Exercise: finding a wanted band gap among crystals that contain gallium

Our target is a band gap of 2.25 eV, with a tolerance of 0.10 eV. The candidates are 12 crystals that contain gallium. We compute their band gaps one by one with PBEsol in SIESTA.

The table below gives the known mean atomic mass of every candidate.

```
candidate,structure,mean atomic mass (u)
Al2GaIn4BSb8,Cm,97.99
GaInAg2Te4,I-4,113.84
Al2GaN3,P-3m1,27.62
Ga2In2Sb3As,Pm,101.16
GaIn3As2N2,Pm,74.01
GaB2N3,Imm2,22.23
Ga3Sb2P,P3m1,80.61
YSc5GaN7,Cm,34.39
Sc2Ga2SiO8,C2/m,29.65
Al2Ga4SbAs5,Pm,69.10
GaIn3Te4,Cmmm,115.57
Sc2AlGaN4,P3m1,30.33
```

We can use a trend found in earlier results for crystals that contain gallium. In these crystals, the band gap is mostly smaller where the mean atomic mass is higher. That guides our choice. We start with GaIn3Te4. The calculation gives 0.00 eV. The last result lies below the target. We pick Al2Ga4SbAs5, since its mean atomic mass of 69.10 u is lower. Its result is 0.24 eV. This is too low. So we choose a crystal with a lower mean atomic mass: Al2GaN3, with 27.62 u. It gives 2.77 eV. We draw a straight line through the last two results. It reaches the target near a mean atomic mass of 36.15 u. The closest candidate left is YSc5GaN7 (34.39 u), which gives 0.20 eV. A linear estimate from the last two results suggests a mean atomic mass of about 28.99 u. Among those left, Sc2Ga2SiO8 is nearest, at 29.65 u. Its result is 3.12 eV. That value is too high. A higher mean atomic mass should help, so we try Sc2AlGaN4 (30.33 u). The result is 2.23 eV. The result agrees with the target 2.25 eV within the tolerance. The search ends with this crystal after six runs.